Which of 12 crystals that contain tungsten has a density of 11.917 g/cm³, within 0.300 g/cm³? To answer this, candidates are calculated one after another using MS2 in VASP. The candidates, with their previously known mean atomic masses, are these:

```
candidate	structure	mean atomic mass (u)
Ir3Ru3W2	P-6m2	155.9
Al3WN4	P-6m2	40.1
WSi2	P6_222	80.0
WSnO5	Cc	54.6
CuW	P4/nmm	123.7
AlW2C	P6_3/mmc	101.7
Zr2HfW3N6	P3	83.0
WMo	P4/nmm	139.9
HfTaWN3	P3m1	97.6
Ti3VW2N6	Amm2	53.9
WGe2	I4/mmm	109.7
Ti2W2Si3Ge	Pmm2	77.5
```

For crystals that contain tungsten, previous results indicate that the density is mostly higher where the mean atomic mass is higher, and the search makes use of this. The search starts with Ti3VW2N6, which gives 9.402 g/cm³. Since the result is below the target, WSi2 is chosen next for its higher mean atomic mass of 80.0 u. Its result is 9.986 g/cm³. The result lies below the target. The next choice, HfTaWN3, has a higher mean atomic mass of 97.6 u and gives 15.285 g/cm³. A straight line through the two most recent results gives an estimated mean atomic mass of 86.4 u for the target. Zr2HfW3N6, whose mean atomic mass of 83.0 u is the nearest available, gives 11.966 g/cm³. That matches the target of 11.917 g/cm³ to within tolerance, so this crystal is the one sought, found after four runs.